## The pressure needed for a set lattice parameter c of Zn2CdP2 (P-42m)

Runs with PET-OMat-S in UPET are to find the pressure at which the lattice parameter c of Zn2CdP2 (P-42m) is 5.7737 Å, within 0.0100 Å. Settings other than 0, 5, 10 and 15 GPa cannot be run.

The first setting, 0 GPa, gives 5.9730 Å. The result so far is too high, and pressure usually shortens the lattice parameters. 10 GPa is therefore next and gives 5.7772 Å. This is within tolerance, and the search ends after two runs.